Here the aim is to find, among 12 crystals of space group P-4m2 that contain chlorine, one with a minimum direct gap of 3.99 eV, within 0.10 eV. The calculations use PBE in VASP 6.6.1 and cover one candidate at a time.

Earlier calculations give the mean nearest-neighbour distance for every candidate. They are listed below.

| candidate | mean nearest-neighbour distance (Å) |
|---|---|
| Cs3RbPt2Cl12 | 2.65 |
| K2Cd2I3Cl3 | 2.94 |
| Cs2Sr2I3Cl3 | 3.24 |
| Cs2Ge2Br3Cl3 | 2.95 |
| Cs2Ba2Br3Cl3 | 3.27 |
| Ba2Hf2N3Cl3 | 2.46 |
| Rb2Cd2I3Cl3 | 3.00 |
| Zn2PCl | 2.46 |
| Cs2Pb2Br3Cl3 | 3.16 |
| Cs2Cd2I3Cl3 | 3.04 |
| Cs2Pb2I3Cl3 | 3.22 |
| Na2Pb2I3Cl3 | 3.14 |

The choice is guided by earlier results. For crystals of space group P-4m2 that contain chlorine, those with a larger mean nearest-neighbour distance mostly show a larger minimum direct gap. The search begins with K2Cd2I3Cl3, which gives 1.15 eV. This falls short of the target. The next crystal, Cs2Sr2I3Cl3, has a larger mean nearest-neighbour distance of 3.24 Å. Its result is 4.02 eV. This is the crystal that was looked for. The search ends here.